**Finding the strain along [0001] under uniaxial stress that gives Zr3CrMo4N8 (P3m1) a chosen uniaxial stress**

The task is to find the strain along [0001] under uniaxial stress at which the uniaxial stress of Zr3CrMo4N8 (P3m1) reaches -3.86 GPa, within 0.60 GPa. Calculations with PET-OMat-S in UPET answer it. Only -1.6, -0.8, +0.8 and +1.6 % can be used. Other settings are not available for runs.

The first run is at -1.6 %. It gives -5.69 GPa.

So far the result is too low. Since more stretching needs more tensile stress, the search moves to +0.8 %. That run gives 3.21 GPa.

The last two runs suggest, on a straight line, a setting of about -1.11 %. The nearest available one is -0.8 %. At -0.8 %, the value is -2.74 GPa.

The target, -3.86 GPa, sits between two neighbouring settings. These are -1.6 % and -0.8 %. Each result is outside the tolerance. -0.8 % gives the nearer value, -2.74 GPa. Interpolating between them gives roughly -1.10 %.